Calculations with PBE in Quantum ESPRESSO 7.5 are used to find the pressure at which CoSi2 (fluorite) has a lattice parameter a of 5.25 Å, within 0.01 Å. The available settings are limited to 0, 3, 6 and 12 GPa.

At 0 GPa, a value of 5.36 Å is obtained in the first run. Because pressure usually shortens the lattice parameters, and the value so far is too high, the search was moved to 3 GPa. A value of 5.33 Å was found. A straight-line estimate through the last two points gives about 11.0 GPa. The nearest available setting is 12 GPa, and it yields 5.25 Å. This lies within the tolerance of the target, and the search is stopped here.